Selecting from crystals that contain gallium by mean nearest-neighbour distance

One at a time, 11 crystals that contain gallium are calculated with PBE in CP2K until one has a mean nearest-neighbour distance of 2.76 Å, within 0.03 Å.

Known values of mean atomic mass for the candidates:

| candidate | structure | mean atomic mass (u) |
|---|---|---|
| GaSb2As2P | I-4m2 | 82.3 |
| LaGaO3 | I4/mcm | 51.3 |
| AlGa5P5N | Cm | 45.4 |
| AlGa2AsP2 | I-4m2 | 50.5 |
| TaGa | P4/mmm | 125.3 |
| Ga3As2P | P3m1 | 65.0 |
| ScAlGaN3 | P3m1 | 30.6 |
| GaPb3PO7 | P6_3mc | 69.5 |
| Al3GaIn2N6 | Cm | 38.7 |
| GaIn4SbAs4 | I-4m2 | 95.0 |
| ScGaO3 | P6_3/mmc | 32.5 |

For crystals that contain gallium, earlier results link a higher mean atomic mass to a larger mean nearest-neighbour distance in most cases, which guides the choice of candidate. First comes ScAlGaN3, which gives 2.13 Å. That is too low, so a crystal with a higher mean atomic mass comes next: GaSb2As2P, with 82.3 u. It gives 2.64 Å. A straight line through the last two results puts the target at a mean atomic mass of about 94.5 u. Of the crystals left, GaIn4SbAs4 comes nearest (95.0 u), and it gives 2.67 Å. The value is too low, so TaGa is tried next for its higher mean atomic mass of 125.3 u. It gives 2.84 Å. For a target of 2.76 Å, the search rule and the results so far narrow the mean atomic mass to between 95.0 u and 125.3 u. No untried candidate lies in this interval, so the search stops here. The closest result remains 2.84 Å, for TaGa.